# Search for the pressure that sets the lattice parameter a of InTe (rock salt)

The aim is to find the pressure at which InTe (rock salt) has a lattice parameter a of 6.039 Å, within 0.007 Å. The lattice parameter a is calculated with PBEsol+D3 in GPAW. The available settings are limited to 0, 1, 2 and 4 GPa.

A first calculation at 0 GPa gives 6.107 Å. The value so far is too high. Since pressure usually shortens the lattice parameters, the next setting is 2 GPa, which gives 6.035 Å. With 6.035 Å at 2 GPa, the target of 6.039 Å is met after two runs.